### Setting the share of Te replaced by Se to reach a target formation energy in Cd5HgTe3S3 (Pm)

We sought the share of Te replaced by Se at which the formation energy of Cd5HgTe3S3 (Pm) reaches -0.531 eV/atom, within 0.005 eV/atom. The formation energy was calculated with PBE in GPAW. Only 0, 33.3, 66.7 and 100 % are available as settings for the runs.

The first run, at 0 %, gives -0.463 eV/atom. An extreme setting was tried first. It gave a value that was too high, which left settings on one side only. The second run, with 33.3 %, gave -0.495 eV/atom. The linear estimate is 71 %. The nearest setting we can use is 66.7 %. It gives -0.530 eV/atom. The result is close enough to -0.531 eV/atom, so no further runs were needed.